### Identification of a crystal with a given bulk modulus among crystals that contain hafnium

Calculations with PET-OMAD-S in UPET are used to find, among 15 crystals that contain hafnium, one with a bulk modulus of 227.40 GPa within 7.00 GPa. Each calculation treats a single candidate. The formation energy of each candidate is known from earlier calculations and is listed in the following table.

| candidate | formation energy (eV/atom) |
|---|---|
| HfGaPd2 (Heusler) | -0.754 |
| HfTiS4 (Pc) | -1.388 |
| Hf4C3N (Cmmm) | -1.308 |
| MgHfAs2 (R-3m) | -0.796 |
| HfPt2 (I4/mmm) | -1.032 |
| ZrHfN2 (I4_1/amd) | -1.961 |
| ZrHf3Al2C2 (P3m1) | -0.726 |
| ZrHfCN (P4/mmm) | -1.521 |
| HfTi3Ge2 (I4mm) | -0.699 |
| Zr2HfTaN4 (P3m1) | -1.776 |
| HfSiC2 (P-4m2) | 0.010 |
| HfTaV2N4 (P3m1) | -1.367 |
| Zr3HfC2N2 (Cm) | -1.526 |
| HfTiGe2 (R-3m) | -0.597 |
| HfMoSi (Fmmm) | -0.556 |

In earlier results for crystals that contain hafnium, the formation energy and the bulk modulus mostly move in opposite directions, a higher formation energy corresponding to a lower bulk modulus. This trend directs the search.

The first calculation, for HfTiGe2, yields a bulk modulus of 115.12 GPa.

The result falls short of the target. The next candidate is therefore Zr3HfC2N2, whose formation energy is lower at -1.526 eV/atom. Its result is 231.32 GPa.

This is the crystal that was looked for, and the search stops here.